Screening crystals that contain lead for a prescribed effective electron mass

The question to be answered is which of 11 crystals that contain lead has an effective electron mass of 0.32 mₑ, within 0.02 mₑ. The effective electron mass is calculated for one candidate at a time with WC in SIESTA.

The table below lists the minimum direct gap of the candidates, taken from earlier calculations.

```
candidate         structure  minimum direct gap (eV)
Sr2ZrPbO6             Fm-3m                      2.3
PbSbS2Br               C2/m                      1.2
HfTiPb2O6            P4/mmm                      1.7
MgPb2Br6              P-3m1                      2.9
TiZn2PbO6                R3                      1.3
Hg3PbTe4              P-43m                      1.0
ZnPbSeS                 R3m                      1.6
HfTiPb2O6              Amm2                      2.6
ZrTiPb2O6               R3m                      2.6
SiPb2O4              I4/mmm                      2.1
CsPbF3     cubic perovskite                      2.8
```

Among crystals that contain lead, a larger minimum direct gap has mostly been found to go with a larger effective electron mass. The choice of candidates is guided accordingly.

The search is begun with CsPbF3, for which 0.41 mₑ is obtained. As the result is too high, HfTiPb2O6 (Amm2) is taken next, its minimum direct gap of 2.6 eV being smaller. The calculation gives 0.47 mₑ. The rule of thumb is not followed by HfTiPb2O6 (Amm2), whose result lies further from the target. Factors other than the minimum direct gap must therefore play a part, and the search is continued. A value above the target calls for a crystal with a smaller minimum direct gap. The choice falls on SiPb2O4 (2.1 eV), which yields 0.32 mₑ. This result is within the tolerance of the target, so the search among the crystals is complete.